## Searching among crystals of space group R3m that contain nitrogen for a given elastic constant C44

Here the question is which crystal among 15 crystals of space group R3m that contain nitrogen reaches an elastic constant C44 of 83 GPa, within 6 GPa. We calculate the elastic constant C44 candidate by candidate with SevenNet-l3i5 in SevenNet 0.13.0.

Before starting, we gather the formation energy of each candidate from earlier calculations in the following table.

```
candidate   formation energy (eV/atom)
TiWN                            −0.721
Lu2YAlN4                        −1.570
Zr2Hf3C4N                       −1.145
Hf4VCN4                         −1.470
Al3InP2N2                       −0.500
Y2ScInN4                        −1.266
Ti2SiN                          −1.244
Y2ScAl2N5                       −1.302
HfVCN                           −1.079
GaIn3As2N2                       0.074
Al3Ga2N5                        −1.063
AlInSbN                          0.007
BaSrIN                          −1.122
MgRuN2                          −0.134
VWN                             −0.404
```

Among crystals of space group R3m that contain nitrogen, earlier results show that the elastic constant C44 is mostly lower when the formation energy is higher, which gives us a sensible order in which to test the candidates.

We start with Hf4VCN4, whose elastic constant C44 comes out as 121 GPa.

Since we are above the target, the next candidate should have a higher formation energy. We choose Al3Ga2N5, whose formation energy is −1.063 eV/atom, and get 88 GPa.

With this result the search is over, because this crystal is the one being sought.